For Ge5SnN8 (Pm), the band gap depends on the biaxial strain in the (100) plane. This search finds the biaxial strain in the (100) plane that gives a band gap of 1.202 eV, within 0.008 eV. The calculations are done with PBE in the unnamed code. Only the settings -1, -0.5, 0, +0.5 and +1 % are available for runs.

The starting setting is 0 %. The calculated value there is 1.295 eV.

The first value exceeds the target. To find the direction, a second run is made at +0.5 %. Its result is 1.252 eV.

The last two results define a straight line. This line meets the target at about +1.08 %. The next run uses the nearest setting, +1 %, and gives 1.204 eV.

The target of 1.202 eV is reached within the tolerance. The search stops after three runs.